Looking for the pressure that gives KLiH2S2 (P-4m2) a change in volume per atom of -19.057 % (within 0.900 %). Using PET-OMAD-S in UPET 0.3.1. We can compute at 4, 8, 12 and 16 GPa and at no other settings.

First run at 12 GPa: -31.824 %. Too low. One run does not show which way to go. Second run at 8 GPa: -26.807 %.

A line through the last two points hits the target near 1.8 GPa. Closest option is 4 GPa. Got -18.484 %. This is within the tolerance of the target. The search ends.

Run list, oldest first:

```
pressure (GPa)	change in volume (%)
12	-31.824
8	-26.807
4	-18.484
```